Target: a formation energy of -0.0036 eV/atom for Sc5AlN6 (P2/m), within 0.0900 eV/atom. Setting: share of Sc replaced by In. Method: PBEsol in VASP. Calculations are available only at 0, 40, 60, 80 and 100 %.

Run one uses 40 % and gives -1.1263 eV/atom.

The value lies below the target. A second run, at 80 %, gives -0.3881 eV/atom and shows the direction.

The change was in the right direction but too small. We go further, to 100 %, and obtain -0.0363 eV/atom.

The target is reached within the tolerance. In total, three runs were made.